I have 13 crystals that contain nitrogen to choose from, and I want one with a shear modulus of 45.85 GPa within 7.00 GPa. I compute the shear modulus for one candidate at a time, with r2SCAN in the unnamed code.

Here are the known values of the volume per atom for the candidates, taken from earlier calculations.

```
candidate,structure,volume per atom (Å³)
ZrHf2CN2,P-3m1,12.06
NbVN2,Pmm2,9.73
Cu3N,ReO3 type,13.58
Sc3AlN4,Pmmm,10.67
Ta2VN3,P-6,10.66
TiNbCN,P3m1,10.72
MgTiN2,P3m1,10.89
Y2Sc3InN6,C2/m,12.69
Ta2MoN3,P-6m2,10.56
La2Si3N4O3,P-42_1m,12.96
MgZrN2,P3m1,12.70
ZrHfN2,P-6m2,11.84
PaN,NiAs type,15.33
```

For crystals that contain nitrogen, the shear modulus is mostly lower where the volume per atom is larger, according to earlier results. This guided my choice. First I calculated TiNbCN, and the shear modulus is 163.34 GPa. The value is above the target. I therefore chose Cu3N, with its larger volume per atom of 13.58 Å³, and got 41.11 GPa. This crystal meets the target of 45.85 GPa, and I stopped the search here.